The question is which share of Sn replaced by In gives GeSn (Pmma) a lattice parameter c of 6.0879 Å, within a tolerance of 0.0100 Å. Each step is a calculation with LDA, carried out in CP2K. Runs are available at 0, 6.25, 12.5 and 25 % and at no other settings.

To begin with, a run at 12.5 % gives 6.1359 Å. That is too high, but a single run does not reveal which way to go, so a second run follows at 0 %. It gives 6.0399 Å.

A straight line through the last two runs reaches the target at about 6.2 %. The nearest available setting is 6.25 %, which gives 6.0841 Å. That is within the tolerance, so the search ends there, after three runs.